# Finding the share of Rh replaced by Au that gives MgRh (CsCl type) the wanted volume per atom

The aim here is to find the share of Rh replaced by Au at which the volume per atom of MgRh (CsCl type) reaches 16.5 Å³, within 0.1 Å³. The calculations use PBEsol in VASP. The settings available for the runs were 0, 25, 50, 75 and 100 %, and no others.

We start at 100 %, which gives 17.3 Å³. Our first run used the outermost setting there is, and the value it gave is too high. That leaves just one side to explore, so we move on to 75 %, which yields 16.5 Å³. That is close enough to the target of 16.5 Å³, and the search stops after two runs.